**Tuning the band gap of AlInS3 (R3c) by biaxial strain in the (0001) plane**

The question is which biaxial strain in the (0001) plane gives AlInS3 (R3c) a band gap of 1.525 eV, within 0.020 eV. Runs at several settings with LDA in CP2K answer it. These calculations start from structures that had already been relaxed with PBEsol. For reference, the available settings are -2, -1, 0, +1 and +2 %, and no others.

A first run is made at 0 %. The result is 1.389 eV. The first value falls short of the target. A second run at +1 % shows the direction of change and gives 1.282 eV. A linear estimate based on the two most recent runs points to about -1.3 %. Running at the nearest setting, -1 %, gives 1.464 eV. A straight line through the last two runs reaches the target at about -1.7 %. The nearest available setting is -2 %, which gives 1.526 eV. With this, the target of 1.525 eV is reached within the tolerance, and no further runs are needed.